## Tuning the formation energy of NaSrP (P-62m) by means of the share of Sr replaced by Ba

For NaSrP (P-62m), we look for the share of Sr replaced by Ba giving a formation energy of -0.787 eV/atom, accepting results within 0.001 eV/atom. The calculations use MACE-MPA-0 in MACE 0.3.16. No intermediate settings are available, as runs are limited to 0, 33.3, 66.7 and 100 %.

Starting at 33.3 % gives a value of -0.803 eV/atom. The value is below the target. With only one point, the direction is not yet known, so the next run is at 0 %, giving -0.814 eV/atom. A linear estimate from the last two results puts the target at roughly 82 %, so the next run is at 66.7 %. It gives -0.794 eV/atom. A straight line through the last two runs reaches the target at about 90 %. The nearest available setting is 100 %, which gives -0.787 eV/atom. As this falls within the tolerance, the search is complete after four runs.

A complete list of the runs, in chronological order, is given below.

| share replaced (%) | formation energy (eV/atom) |
|---|---|
| 33.3 | -0.803 |
| 0 | -0.814 |
| 66.7 | -0.794 |
| 100 | -0.787 |